Using the unnamed code with r2SCAN, runs at several settings were made to find the biaxial strain in the (10-10) plane at which the volume per atom of ZrB2 (P6/mmm) is 10.19 Å³, within 0.02 Å³. Only the settings -1, -0.5, 0, +0.5 and +1 % were available for the runs.

At +1 %, the first calculation gives 10.46 Å³. Physics gives a clear hint here: stretching a crystal usually gives it more volume. With the value too high, the next setting to try was 0 %, and it produced 10.28 Å³.

The last two runs give a straight line that meets the target at roughly −0.50 %, and the run at the closest available setting, −0.5 %, gives 10.20 Å³. That is within the tolerance, so this run concluded the search.